The search concerns La2WS6 (R-3): which pressure gives a lattice parameter a of 6.6854 Å, within 0.0090 Å? It is carried out with PBE in GPAW 26.7.0. The available settings are limited to 0, 1.5, 3 and 4.5 GPa.

The search begins at 0 GPa, which gives 6.8559 Å. The value so far is too high. Since pressure usually shortens the lattice parameters, 3 GPa was run next. It gave 6.7351 Å. A straight line through the last two runs reaches the target at about 4.2 GPa. The nearest available setting, 4.5 GPa, gives 6.6827 Å. This is close enough to the target. The search was completed in three runs.

The table below lists the runs described above, in the sequence in which they were performed.

\begin{tabular}{lr}
\hline
pressure (GPa) & a (Å) \\
\hline
0 & 6.8559 \\
3 & 6.7351 \\
4.5 & 6.6827 \\
\hline
\end{tabular}